At which biaxial strain in the (10-10) plane does the mean nearest-neighbour distance of Al2SbAs (R3m) reach 2.503 Å, within 0.001 Å? This is answered here by calculations with LDA in CP2K 2026.2. For this question, results exist at 0, +0.8, +1.6 and +2.4 % only.

At 0 %, the starting point, the result is 2.495 Å. Because stretching a crystal usually moves its atoms apart, a result that is too low tells us which side to search on. The next run uses +1.6 % and gives 2.510 Å. Drawing a straight line through the last two points gives about +0.85 % for the target. The nearest setting we can use is +0.8 %. It gives 2.503 Å. This meets the target within the tolerance, and the search stops after three runs.